# Pressure needed to reach a target minimum direct gap in SiO2 (P4_32_12)

The task is to find the pressure at which SiO2 (P4_32_12) has a minimum direct gap of 5.799 eV, to within 0.006 eV. The calculations use PBEsol in VASP. The data set covers the settings 0, 2.5, 5, 7.5 and 10 GPa and no others.

We begin at 0 GPa, where the calculation gives 5.552 eV. Run one used an extreme setting and fell short of the target. With only one direction left to try, 5 GPa came next and gave 5.756 eV. The value came closer to the target but did not reach it, so the next run is at 7.5 GPa, further along. The result is 5.787 eV. Going on in the same direction, the next calculation is at 10 GPa. It gives 5.802 eV. This is close enough to 5.799 eV to stop, after four runs in total. Exactly 5.799 eV would lie at about 9.50 GPa, according to an interpolation between the runs.